At what biaxial strain in the (001) plane does the maximum zone-centre phonon frequency without LO shift of Sr2AsF (P4/mmm) come to 259 cm⁻¹, within 3 cm⁻¹? Calculations with PBEsol in VASP 6.6.1 will settle this. It is worth stating the constraint explicitly: the only settings available for runs are -3, -2, -1 and 0 %.

The first calculation is done at -3 %. It gives 303 cm⁻¹. With the first run at one end of the range and its value too high, there is only one direction left to search. -1 % comes next and yields 259 cm⁻¹. This is within the tolerance, and the search is complete after two runs.